### Candidates for a given volume per atom among crystals that contain nickel

Among 13 crystals that contain nickel, a crystal with a volume per atom of 10.6 Å³, within 0.3 Å³, is sought. Candidates are calculated one after the other with PBE+U in VASP.

Each candidate is listed below with its mean atomic mass, which was known beforehand.

```
candidate            mean atomic mass (u)
Li2MnNiO4 (Imma)                     23.9
Ni3SeO6 (P2_1/c)                     35.1
Na4ZnNi3F12 (Im-3m)                  28.1
EuNi9Sn2 (P4/mbm)                    76.5
Ni3SbO6 (R3)                         39.4
TlNi2F6 (P4_2/mnm)                   48.4
ZnNiSiO4 (Pnma)                      30.9
RbHfNiF7 (Cmcm)                      45.6
NiCu5F8 (R-3m)                       37.7
KCdNiF6 (Imma)                       36.0
EuAl4Ni (P2_1/m)                     53.1
Nb2NiPb2O8 (P2_1/m)                  60.5
Rb2TiNi3F12 (R-3m)                   34.6
```

The selection is guided by a trend seen in earlier results for crystals that contain nickel: where the mean atomic mass is higher, the volume per atom is mostly larger as well.

A first calculation was made for Li2MnNiO4, giving 8.9 Å³. The value is too low. The search moves to a higher mean atomic mass. For ZnNiSiO4, with 30.9 u, the result is 10.7 Å³. This is the crystal that was looked for, and no further candidates are examined. In total, two runs were required.